Finding the pressure at which AlB3N4 (Imm2) has the desired mean nearest-neighbour distance

This search concerns AlB3N4 (Imm2): which pressure brings its mean nearest-neighbour distance to 1.493 Å, within 0.001 Å? Each run is a calculation with PBE+D4 in the unnamed code. The runs are restricted to the settings 0, 2, 4 and 6 GPa. Intermediate values cannot be computed.

The search begins at 0 GPa, with a result of 1.499 Å.

It is known that pressure usually brings the atoms closer together. With the current value too high, this points to 4 GPa as the next setting, which gives 1.493 Å. This value meets the tolerance, and no further runs are needed.